Using VASP with PBEsol, we determined which strain along [0001] under uniaxial stress brings the band gap of La2SeO2 (P-3m1) to 2.195 eV, allowing a deviation of 0.007 eV. Runs are available at 0, +0.75, +1.5 and +2.25 % and at no other settings.

The initial setting of 0 % results in 2.344 eV. Since the first run was made at an extreme setting and the value obtained was too high, the remaining settings all lie on one side. Of these, +1.5 % is the next, and it gives 2.255 eV. The last two values, joined by a straight line, point to about +2.51 %. Since +2.25 % is the closest available setting, it was used next and gives 2.198 eV. With 2.198 eV at +2.25 %, the target of 2.195 eV is reached. The search took three runs.